Which of 11 crystals of three elements has a volume per atom of 7.3 Å³, to within 0.6 Å³? To answer this, candidates are calculated one after another with PET-OMat-S+D3(BJ), using UPET. Each candidate's mean atomic mass, known beforehand, is given in the following table.

```
candidate        mean atomic mass (u)
KCuH3 (I4/mcm)                  21.13
Y3InN4 (R-3m)                   54.70
Hg2SeS (Pmn2_1)                128.05
GaTlS2 (P-6m2)                  84.56
AlBN2 (P-6m2)                   16.45
B3PN2 (Imm2)                    15.24
Hf2GeN4 (Imma)                  69.38
Al2BAs3 (Imm2)                  48.26
Na4TeO5 (P-1)                   29.96
Mg5ZnO6 (C2/m)                  23.57
Zr3Ge3N8 (Imm2)                 43.12
```

Within crystals of three elements, earlier results suggest that the volume per atom is mostly larger where the mean atomic mass is higher. The candidates are chosen with this in mind.

The search started from Y3InN4, for which the calculated volume per atom is 13.9 Å³. Since the value exceeds the target, the next candidate was chosen with a lower mean atomic mass. This is AlBN2, at 16.45 u, and the result was 12.5 Å³. The last result is too high, so a crystal with a lower mean atomic mass was taken next: B3PN2, with a mean atomic mass of 15.24 u. It gave 7.6 Å³. This crystal is therefore the one sought, and the search is concluded after three runs.